Selecting from crystals that contain bismuth by formation energy

The question is which of 10 crystals that contain bismuth comes within 0.080 eV/atom of a formation energy of −1.872 eV/atom. Calculations with PBEsol in Quantum ESPRESSO check one candidate at a time.

The following list shows the mean atomic mass, known for all candidates.

| candidate | structure | mean atomic mass (u) |
|---|---|---|
| Na2NbBiO6 | R3 | 44.39 |
| GaIn2BiP2 | P3m1 | 95.05 |
| Au2Bi | P6_3/mmc | 200.97 |
| CaTlBi | half-Heusler | 151.15 |
| Ba3Bi2O6 | I4/mmm | 84.18 |
| Ge2BiSb3Se8 | C222 | 96.52 |
| Sc2GaBiN4 | C2/m | 53.08 |
| BaCa2BiN | P4/mmm | 88.09 |
| NbAg2BiO6 | R3 | 61.36 |
| ScBiO3 | R3m | 60.39 |

Earlier results for crystals that contain bismuth show a trend: the mean atomic masses and formation energies mostly rise together. This trend steers the choice of the next candidate.

For NbAg2BiO6, the first candidate, the calculation gives −1.189 eV/atom. Since the value is too high, we choose Na2NbBiO6, whose mean atomic mass is lower at 44.39 u. Its result is −1.826 eV/atom. This is the crystal sought. The search takes two runs in all.